We want the biaxial strain in the (0001) plane at which Ti5CN4 (R-3m) has an in-plane stress of −9.9 GPa, within 1.0 GPa. The calculations for this are done with PET-OMAD-S in UPET. We can only run the calculations at the following settings: -2, -1, +1 and +2 %. Values in between are not available.

For a start, we try +1 %, which gives 5.0 GPa. So far the value is too high. Here some physics helps: more stretching needs more tensile stress. Following that, we try −2 % and get −10.3 GPa. So the answer is −2 %, where the value is −10.3 GPa. That took two runs in all. Between the runs, the value should pass −9.9 GPa at about −1.92 %, if we interpolate.